Which of 11 point defects in crystals that contain lanthanum has a substitution energy of 2.87 eV, within 0.30 eV? The substitution energy is calculated with PBE in Quantum ESPRESSO, one candidate at a time.

For each candidate, the change in volume per atom is known from earlier calculations:

| candidate | crystal structure | defect | change in volume (%) |
|---|---|---|---|
| LaAl2Ge2 | P-3m1 | In-doped, cell of 30 atoms | 1.49 |
| LaY2ScO6 | R3 | Ca-doped, cell of 30 atoms | 0.42 |
| LaCl3 | P6_3/m | Se-doped, cell of 24 atoms | 1.61 |
| LaRu2 | cubic Laves | Pt-doped, cell of 24 atoms | 0.39 |
| La2TiPbO6 | R-3 | Bi-doped, cell of 40 atoms | 4.60 |
| LaIn3 | Cu3Au type | Ca-doped, cell of 32 atoms | -0.29 |
| LaFeSi | P4/nmm | Co-doped, cell of 24 atoms | 0.00 |
| KLaTi2O6 | Amm2 | In-doped, cell of 30 atoms | 3.74 |
| LaRu3B2 | P6/mmm | C-doped, cell of 36 atoms | -0.35 |
| LaHO | P4/nmm | As-doped, cell of 24 atoms | 8.02 |
| LaGaO3 | R-3c | Zn-doped, cell of 30 atoms | 0.68 |

Among point defects in crystals that contain lanthanum, a larger change in volume per atom mostly goes with a higher substitution energy, according to earlier results. The search uses this.

The first candidate is Bi-doped La2TiPbO6, with a substitution energy of 7.20 eV. The value is too high, so Zn-doped LaGaO3 is tried next for its smaller change in volume per atom of 0.68 %. It gives 2.77 eV. This is the crystal that was looked for, and the search ends.